How the Poisson's ratio of TiC (rock salt) responds to share of Ti replaced by Hf

The aim is to find the share of Ti replaced by Hf at which the Poisson's ratio of TiC (rock salt) reaches 0.204, within 0.001. Calculations with PBEsol in VASP answer this. Calculations could be carried out at 0, 25, 50, 75 and 100 % and at no other settings.

The starting point is 75 %. It gives 0.201.
The result is below the target. With only one point, the direction is unknown. A run at 50 % gives 0.204.
This value meets the target of 0.204 within the tolerance. The search is complete.